We seek the thickness of a film with (110) faces at which the electron affinity of ZnTe (zinc blende) reaches 3.538 eV within 0.020 eV, using calculations with PBE in SIESTA 5.4.2. The accessible settings are limited to 6.6, 10.9, 15.3 and 19.7 Å.

At 6.6 Å, the first run yields 3.394 eV.

The first run, at the limit of the available settings, gave too low a value. Only the settings on one side are left, and 10.9 Å is tried next: 3.541 eV. This meets the target within tolerance, which ends the search.